## Search over the biaxial strain in the (11-20) plane for a desired band gap of GaAlN2 (R3m)

Which biaxial strain in the (11-20) plane gives GaAlN2 (R3m) a band gap of 3.403 eV, within 0.030 eV? To find out, we ran HSE06@PBE calculations in GPAW at several settings. Before these calculations, all structures were relaxed with PBEsol. The calculations are restricted to the following settings: 0, +1, +2 and +3 %.

The initial setting is 0 %, and it gives 4.021 eV.

The starting setting was at one end of the range, and the value it produced is too high. This leaves only settings on one side to try. We therefore continue with +1 %, which yields 3.821 eV.

Based on a linear estimate through the last two runs, the target should lie at about +3.1 %. At +3 %, the nearest available setting, the result is 3.402 eV.

The search is therefore complete after three runs.

All runs discussed so far are summarized in the following table, listed in the sequence in which they were carried out.

| strain (%) | band gap (eV) |
|---|---|
| 0 | 4.021 |
| 1 | 3.821 |
| 3 | 3.402 |